Calculations with MACE-MPA-0 in MACE are used to find, among 16 crystals that contain lead, one whose formation energy equals -2.510 eV/atom within 0.090 eV/atom. One candidate is calculated at a time.

Values of mean nearest-neighbour distance from earlier calculations are available for all candidates and are shown here.

```
candidate            mean nearest-neighbour distance (Å)
TlCuPb2O5 (P4/mmm)                                 2.193
Ag2PbO2 (I4_1/amd)                                 2.166
ZrHfSnPb3O9 (Cm)                                   2.136
ZnPbTe2 (R-3m)                                     3.007
La3PbAs3S (P-6m2)                                  2.896
Sr2GePbO6 (P4/mmm)                                 2.126
Ba2PdPbO4 (I4/mmm)                                 2.320
Cd7Pb (P4/mmm)                                     3.183
Mg3SnPb2Se6 (C2/m)                                 2.861
Mg3PbTe2Se2 (Cm)                                   2.706
PdPb2 (I4/mcm)                                     2.993
SnPb3O (Pm-3m)                                     2.746
HfTi2Pb3O9 (P4mm)                                  2.037
CaCu2PbSe4 (P4/mmm)                                2.641
SnPb4Te5 (C2/m)                                    3.246
CoAuPb4 (I422)                                     2.979
```

Earlier results for crystals that contain lead show that those with a larger mean nearest-neighbour distance mostly have a higher formation energy. This guides the choice of the next candidate.

The first candidate is La3PbAs3S, with a formation energy of -1.098 eV/atom.

As the result exceeds the target, the next candidate should have a smaller mean nearest-neighbour distance. TlCuPb2O5, with 2.193 Å, yields -0.873 eV/atom.

Against the guiding tendency, the value for TlCuPb2O5 is further from the target. The search continues, taking this into account, since the mean nearest-neighbour distance is not decisive on its own. To bring the result down, a crystal with a smaller mean nearest-neighbour distance is chosen, namely HfTi2Pb3O9 at 2.037 Å, and it yields -2.543 eV/atom.

The result is close enough to -2.510 eV/atom, so this is the crystal that was looked for. The search took three runs.